I looked for the share of Si replaced by Ge at which Si (I4/mmm) has a volume per atom of 22.18 Å³, allowing 0.10 Å³ either way, using r2SCAN in VASP. The calculations can only be carried out at 0, 37.5, 62.5, 87.5 and 100 %, so the answer is limited to these settings.

The first run, at 62.5 %, gave 22.90 Å³. This value is too high. As one run does not show which way to go, I tried 37.5 % next, which gave 22.17 Å³.

As this is within the tolerance, no further runs were needed. The search took two runs in total. An interpolation between the runs puts the setting for exactly 22.18 Å³ at about 37.8 %.